The question is at which strain along [001] under uniaxial stress the density of HfSO (P2_13) reaches 8.405 g/cm³, within 0.008 g/cm³. Calculations with PBEsol in the unnamed code are used to answer it. Calculations are available only at -3, -1.5, 0, +1.5 and +3 %.

A first run at 0 % gives 8.363 g/cm³. Because stretching a crystal usually lowers its density, the search can respond to a value that is too low in a definite way. It continues with −1.5 %. That run gives 8.406 g/cm³.

This lies within the tolerance of the target, and the search ends. An interpolation between the runs places the exact value of 8.405 g/cm³ near −1.47 %.